The search looked for a volume per atom of 13.15 Å³, within 0.30 Å³, among 9 crystals that contain aluminium. Each candidate was calculated in turn in VASP at the PBEsol level. For all candidates, the mean atomic mass was known beforehand:

| candidate | structure | mean atomic mass (u) |
|---|---|---|
| YSc2AlN4 | P2/m | 32.73 |
| AlIn2PN2 | I-4m2 | 52.60 |
| Al6WMo | P4/mmm | 55.21 |
| Al2In4As3N3 | P3m1 | 65.00 |
| Zr2Al | P6_3/mmc | 69.81 |
| Al2Ga4As5N | Pm | 60.12 |
| YSc4AlN6 | P4mm | 31.65 |
| TiAl3Pt | P3m1 | 64.78 |
| Al2Ni | Cmcm | 37.55 |

For crystals that contain aluminium, earlier results indicated that the volume per atom was mostly larger where the mean atomic mass was higher. This rule guided the search. First, TiAl3Pt was taken, giving a volume per atom of 17.01 Å³. Since the value exceeded the target, the next candidate was AlIn2PN2, with a lower mean atomic mass of 52.60 u. Its result was 16.14 Å³. To bring the value down, Al2Ni was calculated next, its mean atomic mass being 37.55 u and thus lower. The result was 13.12 Å³. This was the crystal sought, and the search ended after three runs.